Searching among crystals that contain selenium for a given formation energy

We are given 11 crystals that contain selenium and wish to find one whose formation energy lies within 0.040 eV/atom of -0.455 eV/atom. The formation energy is computed for a single candidate at a time, with PBE in Quantum ESPRESSO. We begin with the volume per atom of each candidate, known from previous calculations and set out below.

| candidate | volume per atom (Å³) |
|---|---|
| CdHg2Te2Se (I-4m2) | 34.689 |
| ZnCdSe2 (P3m1) | 26.585 |
| SnSe (rock salt) | 27.772 |
| CaOsSeO2 (P4/mmm) | 16.760 |
| GeSnTeSe (P4/mmm) | 27.717 |
| BaSrTi2Se6 (P4/mmm) | 25.742 |
| Sn3Se2 (P2_1/m) | 29.430 |
| GeSn4Te4Se (R3m) | 31.110 |
| SrCaCu2Se4 (P4/mmm) | 24.171 |
| GaIn3Se6 (R3) | 25.548 |
| Cs2Zn3SeN2 (P6/mmm) | 30.913 |

Among crystals that contain selenium, a larger volume per atom has mostly gone with a higher formation energy in earlier results, and this guides which candidate to try. Starting with GeSnTeSe, the calculation gives -0.219 eV/atom. That is too high, so we turn to a crystal with a smaller volume per atom: GaIn3Se6, whose volume per atom is 25.548 Å³. It gives -0.441 eV/atom. So this is the crystal we were seeking, and no further candidates need be examined.